This search concerns 13 films with (001) faces that contain oxygen, of which one with an ionisation energy within 0.100 eV of 7.489 eV is to be found. Each candidate is evaluated separately in the unnamed code with PBEsol.

For each candidate, the mean nearest-neighbour distance has been obtained in earlier calculations. These values are listed here.

```
candidate        crystal structure                    film  mean nearest-neighbour distance (Å)
SrHfO3(001)                   Pnma                  11.5 Å                                 2.10
Ti2SeO3(001)                     –  9 Å, Se at the surface                                 1.91
GaBiO3(001)                   Pcca                   9.9 Å                                 1.90
MgO(001)                 rock salt                  12.6 Å                                 2.10
ZrHfO4(001)                P-42_1m                  19.3 Å                                 2.02
ZrO2(001)                     Pnma                   9.7 Å                                 1.99
NiWO4(001)                    P2/c                   9.8 Å                                 1.85
NbNiO4(001)                   P2/c                   5.0 Å                                 1.85
ZrSiO4(001)                      –  13 Å, O at the surface                                 1.73
Zn2CuAs2O8(001)                P-1                   6.3 Å                                 1.75
LiAlO2(001)               P4_12_12                  11.0 Å                                 1.77
SrCoGe2O6(001)                C2/c                   5.3 Å                                 1.83
ZnGeO3(001)                   Pnma                   5.0 Å                                 1.86
```

In earlier results for films with (001) faces that contain oxygen, the mean nearest-neighbour distance and the ionisation energy mostly move in opposite directions: a larger mean nearest-neighbour distance goes with a lower ionisation energy. This trend is used in selecting the next candidate. Starting with GaBiO3(001), a value of 4.563 eV was obtained. Being below the target, the result points to a smaller mean nearest-neighbour distance. For ZrSiO4(001) (mean nearest-neighbour distance 1.73 Å), the calculation gave 7.448 eV. The result lies within the tolerance, and the crystal is taken as the one that was looked for.